Finding a target band gap among crystals that contain gallium

The question here is which of 12 crystals that contain gallium reaches a band gap of 4.13 eV, within 0.08 eV. Candidates are calculated one after the other with RS-DDH, using VASP. Before these calculations, all structures were relaxed with a different method, PBEsol. For every candidate, the mean atomic mass is already known. It is given in the following table.

\begin{tabular}{lrr}
\hline
candidate & structure & mean atomic mass (u) \\
\hline
GaCd2AgTe4 & I-42m & 114.10 \\
Zn2GaPN4 & I-4 & 35.94 \\
Ca2GaAgTe4 & I-42m & 96.02 \\
MgGa2Te3Se & P1 & 89.36 \\
MgGa2TeSe3 & P1 & 75.47 \\
MgGa2Te4 & I-4 & 96.31 \\
Li2Ga2TeO3 & C2 & 41.12 \\
MgGa2Se4 & I-4 & 68.52 \\
GdGa3O6 & R3 & 46.24 \\
MgGa2Te2Se2 & C2 & 82.41 \\
Li2Ga2TeS3 & C2 & 47.14 \\
Li2Ga2TeSe3 & C2 & 64.73 \\
\hline
\end{tabular}

Among crystals that contain gallium, earlier results suggest that the band gap mostly falls as the mean atomic mass rises. The search uses this to choose the next candidate. The search begins with Li2Ga2TeO3, which gives 3.56 eV. The last result is too low, so a crystal with a lower mean atomic mass is next: Zn2GaPN4, whose mean atomic mass is 35.94 u. It gives 4.09 eV. This crystal meets the target of 4.13 eV, which ends the search.